Runs with PET-OMat-S in UPET are used to determine the pressure at which W (bcc) has a density of 19.360 g/cm³, within 0.040 g/cm³. The settings open to calculation are limited to 0, 4, 8 and 12 GPa.

A first run at 0 GPa yields 18.881 g/cm³. At this stage the result is too low. It is known that pressure raises the density, so the search moved to 8 GPa, which gave 19.376 g/cm³. This lies within the tolerance, so the search ends here.